# Finding a crystal with a given minimum direct gap among crystals that contain antimony

The target is a minimum direct gap of 1.81 eV, with a tolerance of 0.09 eV, and the candidates are 16 crystals that contain antimony. Their minimum direct gap is calculated one by one with PBEsol in CP2K 2026.2. Before these calculations, the structures were relaxed with a different method, PBE. Each candidate's mean atomic mass is known from the outset and is listed below.

| candidate | structure | mean atomic mass (u) |
|---|---|---|
| B4SbP3 | P-43m | 32.2 |
| Sr2AlSbO6 | Fm-3m | 42.0 |
| TaAg2SbO6 | R-3 | 61.4 |
| Al2InSb3 | Imm2 | 89.0 |
| Al6GaSb7 | R3m | 77.4 |
| Al4Sb3As | P3m1 | 68.5 |
| TaPb2SbO6 | Fm-3m | 81.3 |
| AlSbO4 | P3_121 | 35.5 |
| Li2VSbO6 | P4/m | 28.3 |
| InSbTeS2 | Imm2 | 85.7 |
| PbSbClO2 | Cmcm | 79.3 |
| Li2TaSbO6 | P4/m | 41.3 |
| Ag3SbS3 | R3c | 77.4 |
| Al5Sb4As | Imm2 | 69.7 |
| Al4SbAs3 | Cm | 56.8 |
| LaSc2SbO6 | R32 | 44.7 |

Earlier results suggest a useful rule for crystals that contain antimony: where the mean atomic mass is higher, the minimum direct gap is mostly smaller. The search followed this rule in choosing candidates. The first calculation is made for Al5Sb4As and gives 0.86 eV. Since the result lies below the target, the next candidate should have a lower mean atomic mass. This is Sr2AlSbO6, with 42.0 u, and its calculation gives 1.79 eV. This crystal is therefore the one that was sought, found after two runs.